The goal is to find, among 15 crystals of three elements, a crystal whose volume per atom is 33.989 Å³ to within 1.000 Å³. The volume per atom was computed with CHGNet 0.3.0 in the chgnet package, candidate by candidate.

Here are the candidates with their known mean atomic mass:

```
candidate	structure	mean atomic mass (u)
Na2RuO3	C2/m	32.51
HgZnTe2	R-3m	130.29
LaMn2Si2	I4/mmm	60.99
Ga4Sb3As	P-43m	89.89
BaTiO3	Pm	46.64
Ca2As2O7	C2/m	31.09
MnFe6Co	Pmm2	56.12
Pb4Te3Se	Pm-3m	161.32
RbGeI3	cubic perovskite	107.76
LiAl2Rh	Heusler	40.95
ZrTiO4	Cmmm	33.85
LaRu2Si2	I4/mmm	79.44
Be3CdO4	Pm	25.43
K2NiF6	Fm-3m	27.88
TiMnO3	R3c	30.16
```

For crystals of three elements, earlier results suggest that those with a higher mean atomic mass mostly have a larger volume per atom too. That helps narrow down which candidate to try.

First up: BaTiO3, with a volume per atom of 13.585 Å³.

That's below the target. Next is HgZnTe2, whose mean atomic mass is higher at 130.29 u, and it gives 26.843 Å³.

Too low. Moving to a higher mean atomic mass, the next candidate is Pb4Te3Se (161.32 u), which gives 34.239 Å³.

Pb4Te3Se comes out at 34.239 Å³, which is close enough to 33.989 Å³. The search took three runs.